Search over strain along [001] under uniaxial stress for a chosen uniaxial stress of Sc2MnS4 (spinel)

Using SevenNet-0 in SevenNet, I searched for the strain along [001] under uniaxial stress at which Sc2MnS4 (spinel) has a uniaxial stress of -0.3 GPa, to within 0.1 GPa. The available runs cover -1.6, -0.8, +0.8 and +1.6 % and nothing in between.

Starting at +1.6 %, I obtain 0.8 GPa. At this point the value was too high, and it is known that more stretching needs more tensile stress. Following that, I tried +0.8 %, which gave 0.4 GPa. The linear estimate from the last two points is -0.60 %. I take -0.8 % as the nearest available setting. It gives -0.3 GPa. This lies close enough to the target of -0.3 GPa, and I stopped after three runs.